Search for the share of Ga replaced by In that gives ScAl2Ga3N6 (Cm) the wanted density

Calculations with PBEsol (VASP 6.6.1) were used to establish which share of Ga replaced by In brings the density of ScAl2Ga3N6 (Cm) to 4.74 g/cm³, with a tolerance of 0.04 g/cm³. Runs are restricted to 0, 33.3, 66.7 and 100 %.

Starting at 66.7 %, the calculation yields 5.22 g/cm³. A second run at 0 % is needed, since the first value lies above the target and says nothing about the direction. It returns 4.71 g/cm³. Since this is within the tolerance, no further runs are needed, and the search is complete after two runs.